Finding the thickness of a film with (100) faces that gives SiGeN2O (P2_1) a chosen electron affinity

The aim is to find the thickness of a film with (100) faces at which the electron affinity of SiGeN2O (P2_1) reaches 4.03 eV, within 0.02 eV. Calculations with PBEsol in VASP 6.6.1 answer this. The calculations are available only at the following settings: 4.8, 9.6, 14.4 and 19.2 Å.

A first calculation is made at 14.4 Å. It yields 3.93 eV. The value falls short of the target. A second setting, 4.8 Å, is tried to see how the result responds. It gives 4.29 eV. Since the results at 4.8 Å and 14.4 Å bracket the target, 9.6 Å is chosen next. It yields 4.03 eV. This value is within the tolerance. The search ends after three runs.